At which biaxial strain in the (010) plane does the mean nearest-neighbour distance of TiSi (Pnma) reach 2.4524 Å, within 0.0020 Å? Calculations with PBEsol in VASP 6.6.1 answer this. For this question the available settings are -1.5, 0, +1.5 and +3 %. No other values can be computed.

The search starts at 0 %, with a result of 2.4678 Å.

Here the value is too high, and stretching a crystal usually moves its atoms apart. This points to -1.5 % as the next setting, which yields 2.4536 Å. This is within the tolerance of the target, so the search ends after two runs.